Using VASP with PBE, we look for the biaxial strain in the (001) plane at which the in-plane stress of Na6AsPSe8 (P-4) comes to 0.3 GPa, to within 0.1 GPa. At settings other than -1.5, -0.75, +0.75 and +1.5 %, no runs can be done.

Starting at -1.5 % yields -0.5 GPa. It is known that more stretching needs more tensile stress. With the current value too low, that points to -0.75 %, and the run there gives -0.3 GPa. Following a straight line through the last two runs leads to about +1.50 %. At +1.5 %, nearest to that, the result is 0.5 GPa. From the last two results, a straight line suggests roughly +0.94 %. The nearest choice is +0.75 %, which gives 0.2 GPa. This falls within the tolerance, so the search for 0.3 GPa ends with four runs.